## Tuning the lattice parameter a of MgTl (CsCl type) by share of Tl replaced by Ag

This search concerns MgTl (CsCl type): which share of Tl replaced by Ag gives a lattice parameter a of 3.343 Å, within 0.020 Å? Each run is a PBEsol calculation in Quantum ESPRESSO 7.5. Only the settings 0, 25, 75 and 100 % are available, so the search is limited to these values.

At 0 %, the first result is 3.618 Å.

The value from the first run, made at the extreme setting, is too high. With only one direction left, we take 25 % next. The result is 3.523 Å.

Following a straight line through the two latest results, the target should lie near 72 %. The run at 75 %, the nearest setting, gives 3.355 Å.

That result is close enough to the target of 3.343 Å, and we stop after three runs.

Here is every run from the steps above, listed in the order we made them.

<table>
<tr><th>share replaced (%)</th><th>a (Å)</th></tr>
<tr><td>0</td><td>3.618</td></tr>
<tr><td>25</td><td>3.523</td></tr>
<tr><td>75</td><td>3.355</td></tr>
</table>